Adjusting the share of Se replaced by S to reach a target Young's modulus in HgSe (wurtzite)

For HgSe (wurtzite), the aim was to find the share of Se replaced by S at which the Young's modulus reaches 50.4 GPa, to within 0.7 GPa. The calculations were made with Stillinger-Weber in LAMMPS. Please keep in mind that the runs are restricted to 0, 25, 50, 75 and 100 %.

I began at 25 %, which gave 53.6 GPa. This value is too high. As one run does not show which way to go, I tried 75 % next, which gave 60.9 GPa.

A linear estimate based on the last two runs gives about 3 %, so I took the nearest available setting, 0 %. It gave 50.4 GPa. With this result the target is met within the tolerance, after three runs.